The question addressed here is which pressure gives Al2Sb4As3P3 (P3m1) a lattice parameter a of 3.81 Å, to within 0.01 Å. Runs are carried out with PBE+D3(BJ) in VASP 6.6.1. Only the settings 0, 1, 2, 3 and 4 GPa are available for these runs.

The first run, at 1 GPa, gives 3.84 Å.

The value so far is too high. Since pressure usually shortens the lattice parameters, the next setting lies on the side this indicates, and 3 GPa gives 3.79 Å.

A straight line through the last two runs reaches the target at about 2.2 GPa. The nearest available setting is 2 GPa, which gives 3.81 Å.

This is within tolerance of the target, so the search ends here.